**Tuning the Drude plasma energy of PdTe2 (CdI2 type) by pressure**

This section reports on a search for the pressure at which PdTe2 (CdI2 type) attains a Drude plasma energy of 6.152 eV, with a tolerance of 0.020 eV. All runs use PBEsol in the unnamed plane-wave code. Calculations can be carried out only at the following settings: 0, 1, 2 and 3 GPa.

The initial run was made at 0 GPa and produced 5.695 eV. The starting setting was the most extreme one available. Its value fell short of the target. Settings on the far side do not exist, so the search moved the other way. With 1 GPa, the value is 5.854 eV. A linear estimate from the last two results places the target at about 2.9 GPa. The run was made at 3 GPa, the closest setting available, and yielded 6.139 eV. The tolerance is met, and the search is accordingly closed.